Which of 8 crystals of three elements has a phonon-limited resistivity at 300 K of 9.9 μΩ cm, within 2.0 μΩ cm? The phonon-limited resistivity at 300 K is calculated with r2SCAN in the unnamed code, one candidate at a time.

Known Drude plasma energy of the candidates, from earlier calculations, is listed below.

```
candidate                  Drude plasma energy (eV)
VWN2 (P-6m2)                                    5.4
BaScO3 (cubic perovskite)                       2.8
SrGa2Pt3 (P6/mmm)                               5.8
InCuAg (half-Heusler)                           8.8
HfTaMo4 (Cmmm)                                  6.3
AlRu2Si (P4/mmm)                                6.7
Al2CuIr (P4/mmm)                                5.7
ZrNi4Sn (F-43m)                                 2.3
```

Earlier results show a pattern for crystals of three elements. Those with a higher Drude plasma energy mostly have a lower phonon-limited resistivity at 300 K, which guides the next pick.

HfTaMo4 is run first and yields 6.1 μΩ cm. The result falls short, so the search moves to a lower Drude plasma energy: Al2CuIr (5.7 eV) yields 10.6 μΩ cm. This crystal is the one looked for, found after two runs.